Goal: find the biaxial strain in the (001) plane at which the in-plane stress of Ga2In6Te3Se5 (Pm) equals 1.61 GPa to within 0.20 GPa. Method: r2SCAN+D3(BJ) calculations in GPAW 26.7.0. Only the following settings can be used in a run: -2, -1, +1 and +2 %.

The first setting tried is −2 %, which gives −1.80 GPa. At this point the result is too low. It is known that more stretching needs more tensile stress. Applying this, the next setting is +1 %, and the run gives 0.80 GPa.

A straight line through the last two runs reaches the target at about +1.9 %. The nearest available setting is +2 %, and it gives 1.53 GPa. This is within the tolerance, so the search ends.